We want the lattice parameter a of SrO (rock salt) to be 5.10 Å, within 0.01 Å. The question is which pressure gives this. Calculations with PBEsol in GPAW 26.7.0 answer it. A calculation is possible at 0, 2, 4, 6 and 8 GPa, but at no other setting.

Start with 0 GPa. The calculation returns 5.13 Å. We have a value that is too high. It is known that pressure usually shortens the lattice parameters. This points to 4 GPa as the next setting. That run gives 5.07 Å. By a linear estimate, the target is reached at about 2.0 GPa. We take 2 GPa, the nearest setting. The run gives 5.10 Å. This value is close enough to the target of 5.10 Å. The search stops here.

The next table sums up every run described above. The order is the order of the runs.

```
pressure (GPa)  a (Å)
0                5.13
4                5.07
2                5.10
```